## The density of crystals that contain oxygen and the choice of a suitable crystal

Using vdW-DF-C09 in SIESTA 5.4.2, the density is calculated for one candidate after another, in order to find which of 10 crystals that contain oxygen reaches 5.044 g/cm³ within 0.200 g/cm³.

The table below lists the mean atomic mass of each candidate, which is already known.

```
candidate          structure  mean atomic mass (u)
ZrTi2Pb3O9              Pmm2                  63.5
MgGa2SiO6              P-6m2                  28.8
Sc2GaInO6              P-3m1                  37.0
OsO2                  rutile                  74.1
Mg2SiO4               spinel                  20.1
AuO2F6                   P-1                  38.1
Tl2MoO6                P-31m                  66.7
LuGaO3      cubic perovskite                  58.5
SrHf2SnO6             P4/mmm                  65.9
LiGaAs2O7                 C2                  30.8
```

The choice is guided by earlier results for crystals that contain oxygen: where the mean atomic mass is higher, the density is mostly higher as well.

The first crystal calculated is SrHf2SnO6, with a result of 7.895 g/cm³. To lower the result, the search moves to a lower mean atomic mass: AuO2F6, with 38.1 u, gives 5.051 g/cm³. This crystal is therefore the one sought, and the search ends.